Selecting among crystals of space group P3m1 by mean nearest-neighbour distance

The question is which of 10 crystals of space group P3m1 has a mean nearest-neighbour distance of 2.612 Å, within 0.030 Å. The mean nearest-neighbour distance is calculated with PBEsol in GPAW, for one candidate at a time. The table lists each candidate with its mean atomic mass, which is already known.

| candidate | mean atomic mass (u) |
|---|---|
| Cd6TeSeS4 | 84.11 |
| MgCd2TeSe2 | 89.11 |
| Ba2NiPtS6 | 72.08 |
| SiGe15 | 69.85 |
| Zn3Be2HgS6 | 50.59 |
| BeHgS2 | 68.43 |
| LuCuS2 | 75.66 |
| MgSnPbSe3 | 97.85 |
| AgAu6Sn5 | 156.94 |
| SiGe5C2 | 51.91 |

Among crystals of space group P3m1, the mean atomic mass and the mean nearest-neighbour distance mostly rise together. So a higher mean atomic mass points to a larger mean nearest-neighbour distance. This guides the next choice.

The search starts with BeHgS2. It gives 2.200 Å.

This lies below the target. A crystal with a higher mean atomic mass is tried next: MgSnPbSe3, at 97.85 u. The result is 2.879 Å.

A straight line through the last two results puts the target at a mean atomic mass of about 86.28 u. Of the candidates left, Cd6TeSeS4 comes nearest, at 84.11 u. It gives 2.549 Å.

On a straight line through the last two points, the target lies at a mean atomic mass of about 86.73 u. MgCd2TeSe2, with 89.11 u, is nearest among those left. Its result is 2.630 Å.

This is the crystal that was looked for. The search ends here.